# Searching crystals of space group P4/mmm for a chosen elastic constant C11

In this example we search 12 crystals of space group P4/mmm for one with an elastic constant C11 of 126.29 GPa, within 10.00 GPa. Each candidate's elastic constant C11 is calculated in turn with PET-OMat-S in UPET.

The table below lists the mean nearest-neighbour distance of each candidate, taken from earlier calculations.

| candidate | mean nearest-neighbour distance (Å) |
|---|---|
| NbCo2Rh | 2.64 |
| TiAlN2 | 2.08 |
| Sr2ZrNbO6 | 2.23 |
| TaWCN | 2.18 |
| RbYV2O6 | 2.09 |
| Ti2AlRh | 2.72 |
| Mg2ZnPd | 2.78 |
| Al2Cu | 2.51 |
| VCo4Ni5 | 2.45 |
| MnFeCo2 | 2.48 |
| MnNi6Pt5 | 2.61 |
| Sr2ZrHfO6 | 2.24 |

For crystals of space group P4/mmm, earlier results suggest that the elastic constant C11 is mostly lower where the mean nearest-neighbour distance is larger. This is our guide in choosing the next candidate.

Our first calculation is for RbYV2O6, and it gives 248.55 GPa. We are above the target, so we go to Sr2ZrHfO6, whose mean nearest-neighbour distance is larger at 2.24 Å. This gives 275.98 GPa. The result for Sr2ZrHfO6 has moved away from the target, against the rule of thumb, so mean nearest-neighbour distance is not all that counts. We carry on with the search. Since the value is too high, we look for a larger mean nearest-neighbour distance. Al2Cu has 2.51 Å, and its result is 174.21 GPa. If we draw a straight line through the last two results, the target falls at a mean nearest-neighbour distance of roughly 2.64 Å. The closest remaining candidate is NbCo2Rh (2.64 Å), which gives 339.77 GPa. For NbCo2Rh, the result moved away from the target, not towards it. The mean nearest-neighbour distance clearly does not tell the whole story, so the search goes on. We are above the target, so we go to Mg2ZnPd, whose mean nearest-neighbour distance is larger at 2.78 Å. This gives 78.67 GPa. Using a linear estimate from the last two results, the target should lie at a mean nearest-neighbour distance of about 2.75 Å. The nearest candidate left is Ti2AlRh, at 2.72 Å, which gives 120.71 GPa. That is close enough to the target of 126.29 GPa, so the search ends with this crystal.